# Which of the point defects in crystals that contain aluminium meets a target substitution energy?

The aim is to identify, from 13 point defects in crystals that contain aluminium, a crystal whose substitution energy equals 3.23 eV with a tolerance of 0.10 eV. Candidates are calculated one after another with PET-OMat-S in UPET 0.3.1.

The table below gives the change in volume per atom of each candidate, taken from previous calculations.

| candidate | crystal structure | defect | change in volume (%) |
|---|---|---|---|
| Al2SbAs | P-4m2 | Ge-doped, cell of 32 atoms | 0.420 |
| ScAl2GaN4 | Pm | Cd-doped, cell of 32 atoms | 2.641 |
| AlPt3 | I4/mcm | Pb-doped, cell of 32 atoms | 2.044 |
| GaAl3As4 | R3m | Cd-doped, cell of 32 atoms | 1.352 |
| Ti2AlN | P6_3/mmc | Co-doped, cell of 32 atoms | -1.018 |
| Al2CoAg | P4/mmm | Zn-doped, cell of 32 atoms | -0.047 |
| AlGa2InP4 | P-42m | Hg-doped, cell of 32 atoms | 1.356 |
| AlIn2Sb3 | I-4m2 | Cd-doped, cell of 30 atoms | 0.968 |
| Y2AlSi2 | Immm | Zn-doped, cell of 35 atoms | 0.463 |
| Mg4AlSb | R-3m | Pb-doped, cell of 24 atoms | 1.856 |
| Al3Ga2InP6 | Cm | Sn-doped, cell of 36 atoms | 1.228 |
| AlGaBiSb | P3m1 | Zn-doped, +0.75% biaxial strain in the (0001) plane, cell of 36 atoms | -0.204 |
| Al4CuIr | I422 | Ni-doped, cell of 24 atoms | -1.718 |

In the case of point defects in crystals that contain aluminium, earlier work shows that a larger change in volume per atom is largely associated with a higher substitution energy, and the search is steered accordingly. Sn-doped Al3Ga2InP6 is calculated first and gives 1.03 eV. As this falls short of the target, a crystal with a larger change in volume per atom is chosen next: Cd-doped ScAl2GaN4, with 2.641 %, which gives 3.20 eV. The result agrees with 3.23 eV within the tolerance, so this crystal is the one sought.